Dependence of the density of AlGaSbAs (Pmm2) on strain along [100] under uniaxial stress

The aim is to find the strain along [100] under uniaxial stress at which AlGaSbAs (Pmm2) has a density of 4.55 g/cm³ within 0.01 g/cm³, using PBE calculations in GPAW. Runs are available only at -2, -1, 0, +1 and +2 %.

A first calculation at +2 % yields 4.50 g/cm³.

The last result is too low. Given that stretching a crystal usually lowers its density, the search continues with 0 %. The result there is 4.55 g/cm³. This meets the target of 4.55 g/cm³ within the allowed deviation. No further runs are needed.